### Target band gap of In4BrCl3 (P4/mmm): search over the pressure

The pressure is varied until the band gap of In4BrCl3 (P4/mmm) lies within 0.020 eV of 0.287 eV. The band gap is obtained with PBEsol in VASP. Only the settings 0, 1.5, 3 and 4.5 GPa are available for calculation.

Starting at 0 GPa, the result is 0.730 eV.

At the starting setting, which lies at one end of the range, the value came out too high. All remaining candidates lie on one side of this setting. Of these, 1.5 GPa was run next. Its result is 0.556 eV.

The last two runs, joined by a straight line, point to about 3.8 GPa. The closest available setting, 4.5 GPa, gives 0.283 eV.

This result matches the target of 0.287 eV within the tolerance. The search ends here, after three runs.